## The search for a specified band gap among crystals of space group Cm

Which of 9 crystals of space group Cm has a band gap of 1.3 eV, to within 0.1 eV? To answer this, the band gap is calculated for one candidate at a time, with LDA in GPAW. The crystal structures had been relaxed beforehand with another method, PBEsol.

As a guide, the table below shows the mean atomic mass of each candidate, known beforehand.

| candidate | mean atomic mass (u) |
|---|---|
| Ge2SnC3 | 50.00 |
| Ni3Sn2Bi2 | 118.78 |
| ScAlGaInS6 | 44.88 |
| TaNbP2 | 83.95 |
| Ba2SrTi3O9 | 43.32 |
| Cd7HgSe8 | 101.20 |
| Sb4Te3S3 | 96.60 |
| ZnSn5O6 | 62.91 |
| CdCoSe2 | 82.32 |

Among crystals of space group Cm, a higher mean atomic mass has mostly gone together with a smaller band gap in earlier results, and this is used to choose among the candidates. The search begins with Sb4Te3S3, for which the calculation gives 0.0 eV. Since the value falls short of the target, the next candidate should have a lower mean atomic mass. This is Ge2SnC3, at 50.00 u, which yields 1.4 eV. Since this agrees with 1.3 eV, the crystal sought has been found, after two runs.